The elastic constant C13 across crystals of space group P4/mmm that contain silicon: a search for a set value

This search looks for a crystal with an elastic constant C13 of 124.50 GPa, within 4.00 GPa, among 10 crystals of space group P4/mmm that contain silicon. Each candidate is calculated separately with SevenNet-0 as implemented in SevenNet. For each candidate, the volume per atom from earlier calculations is given in the following table.

| candidate | volume per atom (Å³) |
|---|---|
| La2NiSiO6 | 11.3 |
| CoRuSi4 | 13.9 |
| ZnCo2Si | 11.4 |
| SrCa6Si | 36.5 |
| NbMoSi4 | 14.3 |
| CoWSi4 | 14.2 |
| CdCo2Si | 13.0 |
| CoRuSi2 | 11.8 |
| VRuSi4 | 14.8 |
| NiRuSi4 | 14.3 |

Earlier results for crystals of space group P4/mmm that contain silicon show that those with a larger volume per atom mostly have a lower elastic constant C13. This guides the choice of candidates.

For the first candidate, CoRuSi4, the elastic constant C13 comes out as 162.63 GPa. Since the value exceeds the target, the search moves to a larger volume per atom and takes VRuSi4 (14.8 Å³). Its result is 95.08 GPa. With the value too low, the next choice is NbMoSi4, whose volume per atom of 14.3 Å³ is smaller. The calculation gives 122.90 GPa. This lies within the tolerance, which identifies this crystal as the one sought.